The question here is at which share of In replaced by Al the mean nearest-neighbour distance of ScInN2 (Cm) reaches 2.2784 Å, to within 0.0100 Å. We answer it with SevenNet-0 calculations in SevenNet. The calculations can only be run at the following settings: 0, 33.3, 66.7 and 100 %.

We begin at 33.3 % and obtain 2.1969 Å. We are below the target. To learn which way to go, we need a second run, and at 100 % it gives 2.0581 Å. Since the result moved further from the target, we switch to the other side and run at 0 %, which yields 2.2821 Å. This result meets the target within the tolerance, so we stopped the search at this point.